# Target band gap: candidates among crystals of space group P6_3mc

Which of 12 crystals of space group P6_3mc has a band gap of 1.04 eV, within 0.10 eV? We calculate the band gap one candidate at a time with PBEsol in CP2K 2026.2. The crystal structures had been relaxed with r2SCAN before these calculations. The table below lists the mean atomic mass of each candidate, which is already known:

```
candidate,mean atomic mass (u)
GeSnO4,43
Ba3GaPO7,52
TiGeO4,31
Ba3BPO7,47
Ba3AlPO7,48
ScCdGe,77
ScAuGe,105
TaNiGe,104
ZnTe,96
ZrNiGe,74
Ca2SiO4,25
HfNiGe,103
```

For crystals of space group P6_3mc, earlier results link a higher mean atomic mass to a smaller band gap in most cases. Candidates are picked with this in mind.

The calculation for Ba3AlPO7, the first candidate, yields a band gap of 3.33 eV.

This is too high, so the next candidate has a higher mean atomic mass: ZnTe, with 96 u. It gives 1.05 eV.

This crystal falls within the tolerance and is therefore the match. The search took two runs.